We search 10 crystals of four elements for a density of 5.9 g/cm³, allowing a deviation of 0.2 g/cm³. The calculations, one candidate at a time, use LDA in SIESTA 5.4.2.

The following table shows the known mean atomic mass of all candidates.

```
candidate   structure  mean atomic mass (u)
In4SbAs2N          Pm                    93
In2CuAgS4         I-4                    66
Sr2WMoO8          I-4                    49
MgZnCd2S4          Pm                    55
ReWMo2Te8        Pmm2                   132
GaInGeTe4       I-4m2                   110
Ta2W2TeSe7         Cm                   117
Al3Ga3As5N       Pmm2                    57
AlPbS2F        P4/mmm                    63
TaVSiC            R3m                    68
```

Earlier results for crystals of four elements show that those with a higher mean atomic mass mostly have a higher density, and we use this to guide the choice of candidates. As a first candidate we take ReWMo2Te8, which gives 9.1 g/cm³. The result lies above the target. Following the rule of thumb, we pick a crystal whose mean atomic mass is lower, namely In4SbAs2N (93 u), and obtain 6.1 g/cm³. With this result the search is over, because this crystal is the one being sought.